Using LDA in SIESTA, we searched for the biaxial strain in the (010) plane giving a volume per atom of 14.675 Å³ for Sc3Ir2RuP3 (Amm2), to within 0.040 Å³. Only the settings -2, -1, 0, +1 and +2 % were accessible to the calculations.

A first run at 0 % gave 14.496 Å³. The value was too low. Since stretching a crystal usually gives it more volume, the next run used +1 %, which gave 14.683 Å³. That result lay close enough to the target of 14.675 Å³, so no further runs were made.